The ionisation energy of films with (11-20) faces that contain germanium and the search for a target value

Which of 15 films with (11-20) faces that contain germanium has an ionisation energy of 4.325 eV, within 0.050 eV? This is found by calculations with r2SCAN in VASP, one candidate at a time. For each candidate, band gap has already been calculated. The results are given in the table.

| candidate | crystal structure | film | band gap (eV) |
|---|---|---|---|
| Ti2Pt2SiGe(11-20) | R3m | 10.4 Å | 0.210 |
| GeSn2Te2Se(11-20) | P3m1 | 4.3 Å | 1.103 |
| Ge3Sn(11-20) | R3m | 6.3 Å, H-capped | 1.290 |
| SiGe2C(11-20) | P3m1 | 7.1 Å | 0.277 |
| GeSnTeSe(11-20) | R3m | 10.5 Å | 0.680 |
| CaGaGeH(11-20) | P3m1 | 4.2 Å | 0.695 |
| SiGe(11-20) | wurtzite | 5.9 Å, H-capped | 2.466 |
| GePb3C2(11-20) | P3m1 | 5.9 Å | 0.485 |
| Si2Ge3Sn(11-20) | P3m1 | 4.1 Å, H-capped | 2.297 |
| Si2Ge2SnC(11-20) | P3m1 | 3.8 Å | 0.775 |
| CsGeCl3(11-20) | R3m | 7.7 Å | 3.601 |
| Si3Ge(11-20) | R3m | 11.6 Å, H-capped | 1.162 |
| Si3GeSn2(11-20) | P3m1 | 8.2 Å, H-capped | 1.212 |
| AlGeP(11-20) | P3m1 | 3.9 Å | 1.301 |
| Ge(11-20) | P6_3/mmc | 8.0 Å, H-capped | 1.694 |

Among films with (11-20) faces that contain germanium, a larger band gap has mostly been found together with a higher ionisation energy. The choice of candidates is guided by this. The first choice is SiGe2C(11-20), with a result of 4.821 eV. Too high a value is found. Next comes Ti2Pt2SiGe(11-20), whose band gap is smaller, at 0.210 eV. The result is 4.336 eV. The target of 4.325 eV is met by this crystal. The search stops here.